Here we search for a maximum zone-centre phonon frequency without LO shift of 308.86 cm⁻¹, within 10.00 cm⁻¹, among 13 crystals with the rock-salt structure. Candidates are calculated one at a time with PET-MAD-S 1.6 in UPET. The following table shows the volume per atom for all candidates, known from earlier calculations.

```
candidate,volume per atom (Å³)
ScSe,20.28
PbS,26.77
LaP,27.35
CaO,13.81
ScAs,20.62
ZnO,9.69
HfC,12.50
LiCl,16.78
SrO,17.22
TaC,11.10
KF,18.83
VP,13.95
CsF,27.24
```

We pick candidates with one trend in mind. In earlier results for crystals with the rock-salt structure, a larger volume per atom mostly came with a lower maximum zone-centre phonon frequency without LO shift.

First we calculate ScSe and obtain 249.40 cm⁻¹.

The result is below the target. We therefore pick a crystal with a smaller volume per atom, SrO (17.22 Å³), and get 210.33 cm⁻¹.

With SrO, the result moved the wrong way. The rule of thumb does not always hold, so other things besides the volume per atom matter. The search continues. We need a higher result, which points to a smaller volume per atom. HfC, with 12.50 Å³, gives 410.61 cm⁻¹.

The last two results, joined by a straight line, point to a volume per atom of about 14.90 Å³. Among those left, VP is closest at 13.95 Å³. It gives 307.62 cm⁻¹.

This is within the tolerance, so this crystal is the one we were looking for.